The question was at which strain along [001] under uniaxial stress the transverse strain of In4AsP3 (Amm2) would reach 0.84 %, within 0.08 %. Calculations with GFN1-xTB in tblite were used to answer it. Only the settings -2, -1, +1 and +2 % were open to calculation.

At +2 %, the first calculation yielded −0.78 %. The value obtained so far was too low. Since a crystal that is stretched in one direction usually shrinks across it, the next run used −1 %, which gave 0.40 %.

A linear estimate from the last two runs placed the target near −2.1 %. The run was made at the nearest available setting, −2 %, and gave 0.79 %. This result met the target of 0.84 % within the tolerance, which ended the search after three runs.

The runs described above are listed in the table below in the order in which they were carried out.

| strain (%) | transverse strain (%) |
|---|---|
| 2 | −0.78 |
| −1 | 0.40 |
| −2 | 0.79 |